## Which shear strain between [010] and [100] gives the target mean nearest-neighbour distance for Sb4TeSeS2I4 (Pm)

The question was at which shear strain between [010] and [100] the mean nearest-neighbour distance of Sb4TeSeS2I4 (Pm) reached 2.805 Å, within 0.001 Å. I answered it with calculations using PBE+D4 in CP2K. The calculations could only be run at 0, +1.2, +2.4 and +3.6 %.

Starting at +2.4 %, I got 2.808 Å. The value was above the target, but a single run gave no direction, so I tried +1.2 % as well. That gave 2.810 Å. A linear estimate from the previous two points gave about +4.2 %. I ran the nearest available setting, +3.6 %, which gave 2.805 Å. Since that was close enough to 2.805 Å, no further runs were needed.

Below is the full list of runs, in the same order as they were made.

```
strain (%),mean nearest-neighbour distance (Å)
2.4,2.808
1.2,2.810
3.6,2.805
```